The strain along the line at right angles to a shortest lattice vector under uniaxial stress giving W2Mo2Se3S5 (single layer) a minimum direct gap of 1.705 eV (within 0.007 eV) is sought. Each run uses PBEsol in VASP 6.6.1. Runs are available only at 0, +1.2, +2.4 and +3.6 %.

At 0 %: 1.742 eV. Result of the first run is above the target. That run already sat at the limit of the range, so the search can only move one way. +1.2 % gives 1.702 eV. That meets the tolerance. No further runs needed.